Among 14 crystals of space group P3m1, we seek one whose density is 4.08 g/cm³, within 0.30 g/cm³. Calculations with PBEsol in VASP 6.6.1 check the candidates one at a time. For each candidate, the table shows its known mean atomic mass.

```
candidate  mean atomic mass (u)
Ti3Al                        43
Ga2InN3                      49
NiTeSe                       88
Si5Ge                        36
PtTeSe                      134
CaBeBC                       18
ScAl7N8                      22
AuPdPt                      166
Ge2SnO3                      52
Au2SnO3                      93
ZnCd7S8                      69
BaGe2O3                      55
Si3Ge                        39
ZrSeS                        67
```

Among crystals of space group P3m1, a higher mean atomic mass mostly goes with a higher density, according to earlier results. The search uses this to pick the next candidate.

The first candidate is PtTeSe. Its density comes out at 10.20 g/cm³. That is too high. So the next crystal should have a lower mean atomic mass. We pick ZnCd7S8, with 69 u. It gives 4.77 g/cm³. The result is above the target. We turn to a crystal with a lower mean atomic mass: BaGe2O3, at 55 u. Its result is 5.28 g/cm³. Against expectation, BaGe2O3 moved the value away from the target. The mean atomic mass is only part of the story. We keep looking. To bring the value down, we need a lower mean atomic mass. Ti3Al has 43 u and gives 4.27 g/cm³. That matches the target of 4.08 g/cm³. The search ends here, after four runs.